# ScGaO3 (R3c): the pressure at which a target mean nearest-neighbour distance is reached

The mean nearest-neighbour distance of ScGaO3 (R3c) is to be brought to 1.955 Å, within 0.001 Å, by choice of the pressure. Runs at several settings are calculated with PBE in Quantum ESPRESSO 7.5. Runs can be performed at the following settings only: 0, 2.5, 5, 7.5 and 10 GPa.

The search is started at 0 GPa, where 1.976 Å results. Because pressure usually brings the atoms closer together, a value that is too high indicates on which side the next setting should lie. The setting 5 GPa was taken and yielded 1.962 Å. The last two runs are joined by a straight line, which meets the target at about 7.5 GPa. The nearest setting, 7.5 GPa, gives 1.955 Å. Since the tolerance is satisfied, the search stops at this point, after three runs.